**Progress on finding a wanted band gap among crystals of space group R32**

Which of 12 crystals of space group R32 has a band gap of 3.75 eV, within 0.20 eV? We calculate the band gap one candidate at a time with r2SCAN+rVV10 in VASP. These calculations start from structures that we relax beforehand with PBE. Below, we list the mean atomic mass of each candidate, available before the search.

| candidate | mean atomic mass (u) |
|---|---|
| Al3InO6 | 29.2 |
| SrHfAl2O6 | 41.6 |
| GeO2 | 34.9 |
| Ta3Nb3Pb2 | 154.5 |
| BaSc2TiO6 | 37.1 |
| Ru11Mo | 100.6 |
| HfAl2PbO6 | 53.6 |
| BaHfAl2O6 | 46.6 |
| NbRu11 | 100.4 |
| CaHfAl2O6 | 36.9 |
| MgHfAl2O6 | 35.3 |
| GdYAl2O6 | 39.6 |

For crystals of space group R32, earlier results show that the band gap mostly falls as the mean atomic mass rises, with a higher mean atomic mass giving a smaller band gap. This steers the search. The search begins with SrHfAl2O6. Its band gap is 4.13 eV. The result is too high, so we move to a crystal with a higher mean atomic mass: BaHfAl2O6, with 46.6 u. It gives 3.59 eV. After two runs, BaHfAl2O6 gives 3.59 eV and meets the target.